### Determination of the strain along [001] under uniaxial stress yielding a specified uniaxial stress for Si3SnO8 (P2/m)

For Si3SnO8 (P2/m), the strain along [001] under uniaxial stress that brings the uniaxial stress to −2.0 GPa within 0.4 GPa was sought through calculations with PET-OMAD-S in UPET. Runs are restricted to the settings -1.5, -0.75, +0.75 and +1.5 %.

The first run, at +1.5 %, gave 3.9 GPa. Because more stretching needs more tensile stress, a value that is too high indicates on which side the next setting should lie. Accordingly, +0.75 % was tried, with a result of 2.0 GPa. According to a straight line through the two latest results, the target lies at about −0.83 %. At −0.75 %, the nearest possible setting, −1.8 GPa was obtained. The value agrees with the target of −2.0 GPa within the tolerance, and the search was therefore stopped after three runs.